Screening crystals that contain zinc for a target mean nearest-neighbour distance

Which of 12 crystals that contain zinc has a mean nearest-neighbour distance of 2.4097 Å, to within 0.0300 Å? To answer this, candidates are calculated one after another with LDA, using VASP 6.6.1. Each candidate's mean atomic mass, known beforehand, is given in the following table.

```
candidate           mean atomic mass (u)
ScZnInO4 (R3m)                     41.31
ZnCdSe2 (R3m)                      83.93
ZnCd3S4 (P-43m)                    66.36
MgZn3Sn2Se6 (P31m)                 77.64
ZnCd3S4 (P3m1)                     66.36
ZnAg (P4/mmm)                      86.62
ZnGeO3 (R-3)                       37.20
ZnCuF4 (Cmmm)                      34.15
ZnCdTe2 (R3m)                     108.25
RbZn2AsSe (I-4m2)                  74.02
ScZnAlO4 (R3m)                     28.76
ZnCdTe2 (P-4m2)                   108.25
```

The choice among the candidates draws on earlier results for crystals that contain zinc, in which those with a higher mean atomic mass mostly also have a larger mean nearest-neighbour distance.

The search started from MgZn3Sn2Se6, for which the calculated mean nearest-neighbour distance is 2.4944 Å.

The last result is too high, so a crystal with a lower mean atomic mass was taken next: ZnCd3S4 (P-43m), with a mean atomic mass of 66.36 u. It gave 2.3829 Å.

The calculation for ZnCd3S4 (P-43m) gave 2.3829 Å, which meets the target. This completes the search after two runs.